## Which volume per atom gives Cd (bcc) the right pressure

We want to find the volume per atom at which Cd (bcc) has a pressure of −4.2 GPa, give or take 0.2 GPa. To get there, we run LDA in VASP. The runs are limited to 9.143, 17.884, 18.693, 18.696, 19.509, 20.318, 21.135, 21.948, 22.723 and 22.761 Å³, with nothing in between.

We start at 22.723 Å³ and get −4.7 GPa. The value so far is too low, and we know that a smaller volume means a higher pressure. That points us to 20.318 Å³, which gives 0.5 GPa.

With the target between the runs at 20.318 Å³ and 22.723 Å³, 21.948 Å³ is the natural next step. It gives −3.6 GPa. No available setting hits the target. The results for 21.948 Å³ and 22.723 Å³, which are next to each other, lie on either side of −4.2 GPa, but both fall outside the tolerance. The closest is 22.723 Å³, with −4.7 GPa. Linear interpolation between them gives about 22.371 Å³.